**Solution: tuning the mean nearest-neighbour distance of Mn2Cd4Te3Se3 (Pm) through the biaxial strain in the (001) plane**

Here I determine the biaxial strain in the (001) plane at which Mn2Cd4Te3Se3 (Pm) reaches a mean nearest-neighbour distance of 2.6557 Å, within 0.0020 Å, by calculation with PBE in VASP 6.6.1. For the calculations, I am limited to -3.6, -2.4, -1.2 and 0 %.

My first calculation is at -3.6 %, and the result is 2.6436 Å. So far the value is too low. From physics, stretching a crystal usually moves its atoms apart. I therefore continue with -2.4 %, and the result is 2.6548 Å. The result lies within the tolerance, and I end the search.